### Setting the biaxial strain in the (001) plane to reach a wanted mean nearest-neighbour distance for ZrHf3N4 (Cmmm)

Here is a search problem. For ZrHf3N4 (Cmmm), at which biaxial strain in the (001) plane does the mean nearest-neighbour distance come to 2.242 Å within 0.002 Å? The runs use PBE in VASP. Keep in mind that results can be obtained for -1, 0, +1 and +2 % only, so those are the settings we can check.

The first run, at 0 %, gives 2.258 Å. The current value is too high, and stretching a crystal usually moves its atoms apart. Both together point to -1 % as the next setting. Running it gives 2.241 Å.

That is close enough to the target of 2.242 Å, and we can stop. If we interpolate between the runs, the value 2.242 Å itself lies at about -0.94 %.